A chosen density of states near the Fermi level sought among crystals of space group R-3m

Among 9 crystals of space group R-3m, one with a density of states near the Fermi level of 0.46 states/eV per atom, within 0.01 states/eV per atom, was to be found. Candidates were calculated one at a time with MS2 in GPAW 26.7.0. The crystal structures had been relaxed with PBE before these calculations were made.

For each candidate, the mean atomic mass, which was known beforehand, is given in the following table.

```
candidate   mean atomic mass (u)
Hg2SeS                       128
TaNbC2                        74
CoCu                          61
Al4CoNiRu2                    53
MgAl                          26
CuPt                         129
TiVC2                         31
TiSiN2                        26
PdPtSi4                       69
```

The candidates were chosen with the help of earlier results for crystals of space group R-3m, in which a higher mean atomic mass mostly goes together with a higher density of states near the Fermi level. A value of 0.34 states/eV per atom was obtained for TaNbC2, the first candidate. Too low, so the search moved to a higher mean atomic mass, choosing Hg2SeS at 128 u. It gave 0.44 states/eV per atom. Too low a result was obtained, and the next candidate, CuPt, was picked for its higher mean atomic mass of 129 u. Its result is 0.45 states/eV per atom. With this value the target of 0.46 states/eV per atom is reached within the tolerance, and this crystal was taken as the answer after three runs.